Tuning the band gap of CdSnO3 (R-3) by thickness of a film with (0001) faces

Calculations with vdW-DF2 in SIESTA 5.4.2 were used to determine at which thickness of a film with (0001) faces the band gap of CdSnO3 (R-3) came to 1.87 eV, within 0.03 eV. The crystal structures had been relaxed with PBEsol before these calculations were made. The calculations were restricted to the settings 5, 10, 15 and 20 Å, and no other values were accessible.

A first run was made at 15 Å and gave 1.44 eV.

The value lay below the target, but one run did not indicate the direction of change. A second run at 5 Å gave 1.87 eV. The result lay within the tolerance of the target, so the search for 1.87 eV was complete after two runs.